Using PBEsol in VASP, the basal-plane lattice thermal conductivity at 300 K is calculated for candidates from a set of 9 crystals that contain phosphorus, one after another, until one reaches 17.04 W/(m K) within 1.00 W/(m K).

The following table summarizes the Debye temperature of the candidates, as obtained in earlier calculations.

```
candidate  structure  elastic Debye temperature (K)
Al4AsP3        P-4m2                          484.0
Ga2AsP         P-4m2                          377.9
AlIn2SbP2       P3m1                          269.4
In5Sb3P2         R3m                          216.4
Al3AsP2        P-4m2                          469.2
Al3SbAsP        P3m1                          367.5
In2SbP         P-4m2                          227.8
AlInP2           R3m                          374.7
Al5Sb3P2         R3m                          339.6
```

The choice is guided by earlier results for crystals that contain phosphorus, in which a higher Debye temperature was mostly accompanied by a higher basal-plane lattice thermal conductivity at 300 K.

The first candidate is AlInP2, whose basal-plane lattice thermal conductivity at 300 K comes out as 40.09 W/(m K).

Because the last result is too high, the search moves to a crystal with a lower Debye temperature, namely In2SbP (227.8 K). The result is 12.36 W/(m K).

Drawing a straight line through the two most recent results points to a Debye temperature near 252.6 K. Among the crystals left, AlIn2SbP2, at 269.4 K, is nearest, and its result is 30.92 W/(m K).

The search ended without a match. Judging from the results so far and the rule that guided the search, the sought crystal should have a Debye temperature between 227.8 K and 269.4 K, but none of the untried candidates falls in that range. The closest result, 12.36 W/(m K), belonged to In2SbP.